A target maximum zone-centre phonon frequency without LO shift among crystals that contain phosphorus

Using UPET with PET-OMat-S, maximum zone-centre phonon frequency without LO shift is calculated candidate by candidate to find which of 9 crystals that contain phosphorus reaches 358.0 cm⁻¹ within 8.0 cm⁻¹. Earlier calculations give the bulk modulus of each candidate, as listed below.

```
candidate  structure  bulk modulus (GPa)
In8SbP7           Cm                  53
CdCuGe2P4        I-4                  72
Li2MnCoP2      P-4m2                  72
Ti2AlPt2P        R3m                 138
In4BiSbP2       Pmm2                  42
Ga5As2P3         R3m                  68
MnCrP8            C2                 124
GaB5As3P3       P3m1                 124
HfTiCuP3        Pmm2                 120
```

Guided by earlier results for crystals that contain phosphorus, in which a higher bulk modulus mostly accompanies a higher maximum zone-centre phonon frequency without LO shift, the search picks candidates accordingly.

We begin with GaB5As3P3, obtaining 749.9 cm⁻¹.

A lower bulk modulus is needed, and In4BiSbP2 (42 GPa) is calculated next, returning 274.2 cm⁻¹.

Linear estimation from the latest pair suggests a bulk modulus near 56 GPa, so In8SbP7 (53 GPa) is next, yielding 310.9 cm⁻¹.

A straight line through the last two results puts the target at a bulk modulus of about 67 GPa. Closest among those left is Ga5As2P3 (68 GPa), which gives 361.7 cm⁻¹.

This identifies the crystal sought, which concludes the search.